This section describes a search for the pressure that brings the lattice parameter c of Al3NiCu (P3m1) to 4.851 Å, within a tolerance of 0.005 Å. All runs used PBEsol in SIESTA. The setting can take only the values 0, 2.5, 5 and 10 GPa, and no other values were available for the calculations.

The search begins at 0 GPa, with a result of 4.902 Å.

At this point the value is too high. It is known that pressure usually shortens the lattice parameters. Following this, we chose 2.5 GPa, which gives 4.874 Å.

The linear estimate based on the last two runs is about 4.6 GPa. At 5 GPa, the nearest setting available, the result is 4.848 Å.

That result lies within the tolerance, so the search stops after three runs.

To make the procedure easier to follow, the runs described above are listed here in the order they were made.

\begin{tabular}{lr}
\hline
pressure (GPa) & c (Å) \\
\hline
0 & 4.902 \\
2.5 & 4.874 \\
5 & 4.848 \\
\hline
\end{tabular}